# Locating a chosen formation energy within crystals of space group R3m

Among 13 crystals of space group R3m, I searched for one whose formation energy equals −1.6602 eV/atom to within 0.1000 eV/atom, using WC calculations in SIESTA, one candidate at a time.

The volume per atom of each candidate is known from earlier calculations and is listed below.

```
candidate   volume per atom (Å³)
HfPbO2F2                  13.656
Ge4SnTe4S                 26.615
Zn2Cd3Te5                 32.062
InAlSb2                   32.282
Mg2ZnCuO4                  9.541
Al4GaAsP4                 21.195
Ge2SiN4                    9.617
SrHfO2F2                  13.074
CaHfO2F2                  12.058
BaHfO2F2                  14.320
RbIO3                     17.908
Zr2TaNb2N5                11.102
Ga3In2Sb4P                29.785
```

To choose among the candidates, I relied on earlier results for crystals of space group R3m: in these, the formation energy is mostly higher where the volume per atom is larger.

The first candidate is Mg2ZnCuO4, whose formation energy comes out as −1.9097 eV/atom.

Because this is too low, I picked Zr2TaNb2N5 next, with a larger volume per atom (11.102 Å³). The calculation yields −1.6881 eV/atom.

The search therefore ends here, with this crystal as the one sought.